**Screening sulfur-doped crystals by change in volume per atom**

This report follows a search among 9 sulfur-doped crystals. The target is a change in volume per atom of 2.42 % within 0.10 %, and we calculate each candidate with PBEsol in the unnamed plane-wave code. Earlier calculations provide the distance to the site's neighbours of each candidate, listed below.

```
candidate,crystal structure,defect,mean distance to neighbours (Å)
Ga5As3P2,R3m,"S-doped, cell of 40 atoms",2.4744
Sc3Ga2InN6,P3m1,"S-doped, cell of 48 atoms",2.3791
Ti4TaAl2C3,R3m,"S-doped, cell of 40 atoms",2.2550
KCl,Immm,"S-doped, −1% biaxial strain in the (110) plane, cell of 32 atoms",3.1600
WP,WC type,"S-doped, cell of 36 atoms",2.4440
TiN,rock salt,"S-doped, cell of 32 atoms",2.3118
NbAlO4,C2/m,"S-doped, cell of 48 atoms",2.1969
CaNi4O8,R-3m,"S-doped, cell of 26 atoms",2.1954
LiNbO3,R3c,"S-doped, cell of 40 atoms",2.3500
```

The search relies on earlier results for sulfur-doped crystals, in which a larger distance to the site's neighbours mostly comes with a smaller change in volume per atom. We start with S-doped TiN, which gives 3.76 %. To bring the value down, we take S-doped Ga5As3P2, a crystal with a larger distance to the site's neighbours of 2.4744 Å. The result is 0.82 %. By linear estimate from the last two results, the target lies near a distance to the site's neighbours of 2.3859 Å. The closest remaining candidate, S-doped Sc3Ga2InN6 at 2.3791 Å, gives 2.36 %. This crystal meets the criterion, and the search closes.